We search among 10 crystals of space group Cc for one with a volume per atom of 32.7 Å³ within 0.8 Å³, computing one candidate after the other with PET-OMat-S in UPET 0.3.1.

For each candidate, the mean atomic mass is already known:

| candidate | mean atomic mass (u) |
|---|---|
| ZnSnAsP | 72 |
| HfGe2N4 | 54 |
| InAgSeS | 83 |
| CdAg2SnTe3S | 108 |
| Ni3IrSi4 | 60 |
| AlGa2N3 | 35 |
| MgZn3O4 | 36 |
| Al2Se3 | 58 |
| Cu2SnTe3 | 105 |
| ZnCdHgTe3 | 127 |

Earlier results for crystals of space group Cc show that those with a higher mean atomic mass mostly have a larger volume per atom. We use this to guide the choice.

ZnSnAsP comes first. Its volume per atom is 24.7 Å³. That is too low, so we take a crystal with a higher mean atomic mass: Cu2SnTe3, with 105 u. It gives 29.4 Å³. We need a higher mean atomic mass and take CdAg2SnTe3S, with 108 u. It returns 32.2 Å³. This meets the target 32.7 Å³, so this crystal is the one we look for. The search ends after three runs.